For AlB2PN2 (I-4m2), the strain along [100] under uniaxial stress is sought at which the minimum direct gap comes to 0.687 eV within 0.020 eV. The runs use PBEsol in Quantum ESPRESSO. Calculations are available only at the following settings: -3.6, -2.4, -1.2 and 0 %.

The run at 0 % comes first and gives 1.104 eV. Because the first setting lay at the limit of the range and the value came out too high, only one side is left to search. The run at -1.2 % gives 0.988 eV. The last two runs, joined by a straight line, meet the target at about -4.3 %. The run at -3.6 %, the nearest available, gives 0.677 eV. The target of 0.687 eV is thus met within the tolerance, and the search stops here.